I looked for the biaxial strain in the (110) plane that brings the maximum zone-centre phonon frequency without LO shift of CaMgFeH6 (F-43m) to 1801.21 cm⁻¹, within 1.00 cm⁻¹, using PBEsol in VASP 6.6.1 and trying one setting after another. Runs are possible only at -1.5, -0.75, 0, +0.75 and +1.5 %, so that is the set of settings to choose from.

I started at 0 % and got 1807.36 cm⁻¹. The value was too high. A single run says nothing about the direction, so the second run went to +1.5 %, where the result was 1797.89 cm⁻¹. From a linear estimate based on the last two runs, the target should lie near +0.97 %, so I went to the nearest available setting, +0.75 %, and got 1801.89 cm⁻¹. Since this lies within the tolerance, the search was complete after three runs.